Which of 11 crystals of space group Pmm2 has a density of 4.23 g/cm³, within 0.20 g/cm³? I calculated the density for one candidate at a time, using PBEsol in VASP. Below is the mean atomic mass of each candidate, which is already known.

```
candidate     mean atomic mass (u)
TiTa2VSi4                       72
ZrTi2VSi8                       39
Zr2GaAuO6                       55
Al2In2Bi3P                     118
ZrTi3Si8                        38
AlGaB2As4                       52
ZnHgPI                         106
Mg2Cd2Te2SeS                    80
Pd7PtSi4                        88
NaLaHf2O6                       61
BeHg3TeS3                      104
```

Earlier results for crystals of space group Pmm2 point to a rule that holds for most of them: a higher mean atomic mass goes with a higher density. The candidates were picked on that basis.

The first candidate is Zr2GaAuO6, with a density of 6.66 g/cm³. The value is too high, so a lower mean atomic mass is needed. ZrTi3Si8, at 38 u, gives 4.37 g/cm³. So this crystal is the one that was wanted, and no further candidates need to be checked.